Finding the pressure at which YSc2N3 (Immm) reaches a set change in volume per atom

For YSc2N3 (Immm), find the pressure at which the change in volume per atom comes to -2.89 % within 0.10 %. Each run is a calculation with PET-OMAD-S in UPET. The setting must be one of 2, 4, 6 and 8 GPa, as no other runs are possible.

The first run, at 4 GPa, gives -2.02 %. That is too high, and one run alone does not show which way to go, so a second run is made at 6 GPa. It gives -2.96 %.

That result is close enough to the target of -2.89 %, and the search stops after two runs. Between the runs, an interpolation gives about 5.85 GPa for exactly -2.89 %.